We want the biaxial strain in the (001) plane at which K2SnCl6 (Fm-3m) has an in-plane stress of -0.226 GPa, within 0.050 GPa. To find it, runs are made with PBEsol in GPAW. A run may be requested at -2, -1, +1 and +2 %, but not at any other setting.

The first run, at +1 %, gives 0.205 GPa.
As things stand the result is too high. We know that more stretching needs more tensile stress, and this points towards -2 %. That setting gives -0.538 GPa.
A straight line through the last two runs reaches the target at about -0.7 %. The nearest available setting is -1 %, which gives -0.243 GPa.
Since this is close enough to -0.226 GPa, the search ends at this point.